The mean nearest-neighbour distance of ScAlN2 (R-3m) should come to 2.0903 Å (tolerance 0.0020 Å). The biaxial strain in the (0001) plane is varied, and each setting is calculated with AM05 in VASP 6.6.1. We can set up runs at -2.4, -1.6, -0.8 and 0 % and at no other setting.

Starting at 0 %, the calculation gives 2.1102 Å. Current value too high. As stretching a crystal usually moves its atoms apart, -0.8 % is the setting to try now. It gives 2.1001 Å. A straight line through the last two runs reaches the target at about -1.58 %. The nearest available setting is -1.6 %, which gives 2.0901 Å. Close enough to 2.0903 Å. Stopped after three runs.

Each run from the steps above appears here in sequence.

\begin{tabular}{lr}
\hline
strain (\%) & mean nearest-neighbour distance (Å) \\
\hline
0 & 2.1102 \\
-0.8 & 2.1001 \\
-1.6 & 2.0901 \\
\hline
\end{tabular}